# Candidates for a given volume per atom from crystals of space group F-43m that contain iron

We look for a crystal among 13 crystals of space group F-43m that contain iron whose volume per atom is 15.210 Å³, to within 0.200 Å³. Each candidate is calculated in turn, using PET-OMat-S in UPET.

The table below lists the mean atomic mass of each candidate, which is already known.

\begin{tabular}{lr}
\hline
candidate & mean atomic mass (u) \\
\hline
AlFeNiAg & 62.35 \\
AlFeNiRu & 60.65 \\
Fe2CoSi & 49.68 \\
ZnFeCo4S8 & 43.82 \\
FeCuIr4Se8 & 108.57 \\
CrGaFeCo & 59.12 \\
Fe2NiSi & 49.62 \\
CrFeCoAg & 68.66 \\
YZrFe4 & 67.25 \\
YHfFe4 & 81.80 \\
MnGaFeCo & 59.86 \\
SrCaTaFeO6 & 46.05 \\
FeNi4GeO8 & 35.09 \\
\hline
\end{tabular}

The choice of candidates follows a trend seen in earlier results for crystals of space group F-43m that contain iron. In these, a higher mean atomic mass usually comes with a larger volume per atom.

The search begins with SrCaTaFeO6, which gives a volume per atom of 12.260 Å³. The result falls short of the target. So we choose YZrFe4, whose mean atomic mass is higher at 67.25 u. Its result is 15.107 Å³. The tolerance is met by this crystal. The search took two runs in total.